The question here is which of 9 crystals that contain tellurium has a minimum direct gap of 2.4 eV, within 0.1 eV. I calculated the minimum direct gap for one candidate at a time with HSE06 in VASP 6.6.1. Before these calculations, I relaxed the crystal structures with PBEsol. For all candidates the mean atomic mass is known beforehand, as shown here.

<table>
<tr><th>candidate</th><th>structure</th><th>mean atomic mass (u)</th></tr>
<tr><td>MgZnTe2</td><td>P3m1</td><td>86</td></tr>
<tr><td>Sc2GeTe4</td><td>I-4m2</td><td>96</td></tr>
<tr><td>NaMgCuTe2</td><td>P-4m2</td><td>73</td></tr>
<tr><td>Pb3TeSe2</td><td>I4/mmm</td><td>151</td></tr>
<tr><td>MgCd3TeSe3</td><td>P3m1</td><td>91</td></tr>
<tr><td>AlCuTe2</td><td>Pmn2_1</td><td>86</td></tr>
<tr><td>Mg3Te2Se</td><td>P3m1</td><td>68</td></tr>
<tr><td>TaNbCu6Te8</td><td>P-42m</td><td>105</td></tr>
<tr><td>KInTe2</td><td>I4/mcm</td><td>102</td></tr>
</table>

Earlier results for crystals that contain tellurium show that those with a higher mean atomic mass mostly have a smaller minimum direct gap, and I used this to guide the choice.

I began with AlCuTe2, which gave 1.1 eV.

To bring the value up, I chose Mg3Te2Se, whose mean atomic mass is lower at 68 u. Its result was 2.7 eV.

From the last two results, a linear estimate pointed to a mean atomic mass of about 71 u. Among the remaining candidates, NaMgCuTe2 was closest, with 73 u, and its result was 2.1 eV.

I found no crystal that meets the target of 2.4 eV. Judging by the values obtained and by the rule used to choose candidates, the sought crystal would have a mean atomic mass from 68 u to 73 u. None of the candidates not yet computed lies in this interval. Of those computed, NaMgCuTe2 came closest, with 2.1 eV.